Picking out one of the crystals that contain antimony by its mean nearest-neighbour distance

The question is which of 16 crystals that contain antimony has a mean nearest-neighbour distance of 2.044 Å, within 0.040 Å. The mean nearest-neighbour distance is calculated for one candidate at a time with MACE-MPA-0+D3(BJ) in MACE 0.3.16.

The mean atomic mass, known beforehand for all candidates, is given in the table below.

```
candidate           mean atomic mass (u)
BiSb6AsSe12 (Pm)                   98.11
Ba2BiSbO6 (Fm-3m)                  70.14
Ba2LaSbO6 (C2/m)                   63.13
BiSbTe2Se (R3m)                   132.98
SnSb2O6 (R3)                       50.91
TaNb3Sb4 (Cm)                     118.34
AlGa3In2Sb6 (Cm)                   99.70
ScSb3Te5S (R3m)                   108.03
AlGa3In2Sb5As (Cm)                 95.79
Al4SbP3 (P-43m)                    40.33
BiSb3Te6 (Pm)                     133.99
MgSiSb2 (Pna2_1)                   73.98
InSbTe2S (R3m)                    104.77
ZnSnSb2 (I-42d)                   106.90
Al2Ga3Sb5 (I-4m2)                  87.19
Si4BiSb3O14 (R-3m)                 41.39
```

Since earlier results for crystals that contain antimony show that a higher mean atomic mass mostly comes with a larger mean nearest-neighbour distance, that relation is used to decide which candidate to try.

The first candidate is BiSbTe2Se, and its mean nearest-neighbour distance comes out at 3.017 Å. Being too high, this calls for a candidate with a mean atomic mass that is lower. Si4BiSb3O14, at 41.39 u, gives 1.923 Å. From a straight line through the last two points, the target should lie at a mean atomic mass of around 51.52 u. SnSb2O6, at 50.91 u, is the closest of those left and gives 2.048 Å. Since this meets the target value 2.044 Å, the search is finished.